**Setting thickness of a film with (10-10) faces to reach a given electron affinity in AlAs (wurtzite)**

Task: find the thickness of a film with (10-10) faces at which the electron affinity of AlAs (wurtzite) reaches 3.49 eV, within 0.01 eV. Calculations with HSE06@PBE in GPAW. Crystal structures were relaxed with PBE before these calculations. Runs are available only at 3.5, 7, 10.5 and 14 Å.

Run 1, at 7 Å: 3.47 eV.

Too low. One run does not show the direction, so a second run at 3.5 Å: 2.97 eV.

Wrong way. Try 14 Å: 3.56 eV.

Bracketed by 7 Å and 14 Å. Run at 10.5 Å, in between: 3.49 eV.

This is within the tolerance around the target of 3.49 eV, so the search ends here after four runs.